Here we go through 11 single layers, calculating the ionisation energy of one at a time with PBE+D3(BJ) in VASP, until one reaches 10.742 eV within 0.090 eV.

Here are the band gaps of the candidates, from calculations done before.

```
candidate  band gap (eV)
TiPbBr6            1.496
TiSnF8             3.900
BeCl2              5.892
Pt3SnS8            1.336
Mg4I5Br3           3.705
TaWS4              0.000
BiAsN2F2           2.333
WMo2Se2S4          1.721
As2Te3             0.648
LaIO               3.402
Bi2Te3             1.062
```

Among single layers, a larger band gap has in earlier results mostly gone with a higher ionisation energy, and we use this to pick the next candidate.

Our first choice is TiPbBr6, with a result of 6.757 eV. We need a higher value, so we choose TiSnF8 with its larger band gap of 3.900 eV. It gives 10.709 eV. This crystal meets the target of 10.742 eV, so the search stops after two runs.